# Finding the biaxial strain in the (10-10) plane that gives ScInO3 (R3c) a chosen strain normal to the plane

The aim is to set the biaxial strain in the (10-10) plane so that ScInO3 (R3c) reaches a strain normal to the plane of 0.66 %, to within 0.10 %. Calculations with PBEsol in VASP 6.6.1 are used for this. Runs are only possible at -1.5, -0.75, +0.75 and +1.5 %.

We start at −1.5 %. The result is 1.44 %. So far the value is too high. Since a crystal that is stretched in a plane usually gets thinner across it, the search moves to +0.75 %. The result is −0.69 %.

A straight line through the last two runs reaches the target at about −0.68 %. The nearest setting available is −0.75 %. It gives 0.71 %. That is close enough to 0.66 %. The search stops after three runs.